Among 15 films with (110) faces, we looked for one with an ionisation energy of 4.948 eV, within 0.100 eV. The ionisation energy was calculated with PBEsol in GPAW, candidate by candidate.

Earlier calculations gave the band gap of each candidate. The table lists them.

| candidate | crystal structure | film | band gap (eV) |
|---|---|---|---|
| YScInN3(110) | I4mm | 7.0 Å | 0.90 |
| Si2N2O(110) | – | 9 Å, N at the surface | 3.66 |
| Si(110) | C2/m | 6.5 Å, H-capped | 2.05 |
| Zn2CdS3(110) | Cmc2_1 | 5.8 Å | 2.35 |
| In2SbAs(110) | – | 9 Å, As at the surface | 0.64 |
| LiGaSe2(110) | I-42d | 10.4 Å | 2.30 |
| Li3Sb(110) | Fm-3m | 6.9 Å | 0.62 |
| ZnCl2(110) | I-42d | 5.8 Å | 4.29 |
| CaV2O6(110) | C2/m | 13.7 Å | 2.55 |
| Ga2GeTe(110) | I-42d | 16.8 Å | 0.51 |
| SiO2(110) | – | 9 Å, O at the surface | 3.49 |
| CdTe(110) | – | 14 Å, Te at the surface | 1.22 |
| ZnSnAs2(110) | I-42d | 8.3 Å | 0.41 |
| TiO2(110) | C2/m | 7.1 Å | 2.84 |
| LiAsSe2(110) | C2/m | 16.3 Å | 0.25 |

The choice followed earlier results for films with (110) faces. In these, the ionisation energy was mostly higher where the band gap was larger.

The search began with CaV2O6(110), which gave 7.362 eV. That was too high. So a crystal with a smaller band gap came next: LiAsSe2(110), with 0.25 eV. It gave 5.032 eV. That result lay within the tolerance. This was the crystal looked for, found after two runs.